## Controlling the mean nearest-neighbour distance of Mn4AlGaB4 (Cmmm) with the biaxial strain in the (010) plane: a worked exercise

Our target is a mean nearest-neighbour distance of 2.0162 Å for Mn4AlGaB4 (Cmmm), with a tolerance of 0.0007 Å. The quantity to vary is the biaxial strain in the (010) plane. Calculations are done with MACE-MPA-0 in MACE. Only the settings -1, 0, +1 and +2 % are available for the calculations.

Step 1: run at 0 %. The value is 2.0069 Å.

We have a value that is too low. It is known that stretching a crystal usually moves its atoms apart. That points the search toward +2 %. With +2 % we obtain 2.0157 Å. The tolerance is met. The search took two runs.